Among 10 arsenic-doped crystals that contain sulfur, I searched for one with a change in volume per atom within 0.08 % of 0.73 %, calculating the candidates one at a time with PET-OMat-S+D3(BJ) in UPET. I start from the distances to the site's neighbours obtained in earlier calculations, which the table below gives for each candidate.

\begin{tabular}{lrrr}
\hline
candidate & crystal structure & defect & mean distance to neighbours (Å) \\
\hline
Ga3InSe3S & P3m1 & As-doped, cell of 32 atoms & 2.43 \\
Ga4SeS3 & P3m1 & As-doped, cell of 32 atoms & 2.41 \\
Ga4Se3S & Pm & As-doped, cell of 32 atoms & 2.42 \\
Sn3Se5S & P3m1 & As-doped, cell of 36 atoms & 2.74 \\
WMo3Se3S5 & Pm & As-doped, cell of 24 atoms & 2.57 \\
PtSnS4 & P-3m1 & As-doped, cell of 24 atoms & 2.50 \\
Sn3Se2S4 & P-3m1 & As-doped, cell of 36 atoms & 2.71 \\
Mg4Te3S & P3m1 & As-doped, cell of 32 atoms & 2.49 \\
Hf4SeS7 & P3m1 & As-doped, cell of 36 atoms & 2.62 \\
GaCuTeS & I2\_12\_12\_1 & As-doped, cell of 32 atoms & 2.38 \\
\hline
\end{tabular}

I relied on a trend seen in earlier results for arsenic-doped crystals that contain sulfur: where the distance to the site's neighbours is larger, the change in volume per atom mostly falls.

1. For the first candidate, As-doped Ga4Se3S, the change in volume per atom is -0.28 %.
2. Since the result is too low, the next candidate has a smaller distance to the site's neighbours. I chose As-doped GaCuTeS (2.38 Å), which gives 0.69 %.

This crystal meets the target of 0.73 %, and I ended the search here.